### Which pressure brings KYS2 (R-3m) to the target phonon-limited electron mobility at 300 K?

At which pressure does the phonon-limited electron mobility at 300 K of KYS2 (R-3m) come to 55.3 cm²/(V s), within 2.0 cm²/(V s)? We answer this with PBEsol calculations in Quantum ESPRESSO 7.5. Mobilities combine HSE06 bands (VASP) with GGA electron–phonon couplings (Quantum ESPRESSO). We can only run the calculation at 0, 2, 4 and 6 GPa.

The first run, at 2 GPa, gives 43.2 cm²/(V s). We are below the target but do not yet know which way to go, so we also run at 0 GPa. That gives 35.2 cm²/(V s).

Since the last step made things worse, the next run is on the other side, at 4 GPa, and it gives 51.5 cm²/(V s). We are getting closer but have not reached the target yet, so we continue to 6 GPa, which gives 59.4 cm²/(V s). No available setting meets the target. The neighbouring settings 4 GPa and 6 GPa bracket 55.3 cm²/(V s), yet both miss the tolerance. Of the two, 4 GPa comes closest at 51.5 cm²/(V s), and linear interpolation puts the target at about 5.0 GPa.

To keep things easy to follow, all runs are collected below in the order they were done.

```
pressure (GPa)  electron mobility at 300 K (cm²/(V s))
2                                                 43.2
0                                                 35.2
4                                                 51.5
6                                                 59.4
```